There are 13 crystals of space group Amm2. We need one with a minimum direct gap of 1.3 eV within 0.1 eV. Each candidate is run separately with r2SCAN in GPAW.

The table lists the formation energy for each candidate, from earlier calculations.

| candidate | formation energy (eV/atom) |
|---|---|
| Hf2SnPb3O9 | −2.3663 |
| Ba3ZrTi2O9 | −3.4449 |
| Sc2Al3InN6 | −1.2463 |
| MgCd3O4 | −1.5364 |
| W3MoO12 | −2.2471 |
| Rb6SbPTe8 | −0.7943 |
| HfTiPb2O6 | −2.6316 |
| KScHf2O6 | −3.3510 |
| AlGaIn6Te8 | −0.3990 |
| Ba2TaBiO6 | −2.6256 |
| CaTiO3 | −3.3670 |
| ScTaPb2O6 | −2.5760 |
| CsNbO3 | −2.6488 |

Earlier results on crystals of space group Amm2 are used here. In that group, the minimum direct gap is mostly smaller where the formation energy is higher. We start with CaTiO3. Result: 3.3 eV. Above target. Next candidate: W3MoO12, whose formation energy is higher at −2.2471 eV/atom. Result: 0.7 eV. By a straight line through the last two results, the target lies near −2.5055 eV/atom in formation energy. ScTaPb2O6 is closest at −2.5760 eV/atom. It gives 3.3 eV. The last two results, on a straight line, point to a formation energy of about −2.3230 eV/atom. Hf2SnPb3O9 (−2.3663 eV/atom) is nearest and gives 3.3 eV. Search closed. Based on the results so far and the search rule, the target crystal should have a formation energy between −2.3663 eV/atom and −2.2471 eV/atom. No untried candidate falls in that range. The closest result was that of W3MoO12, at 0.7 eV.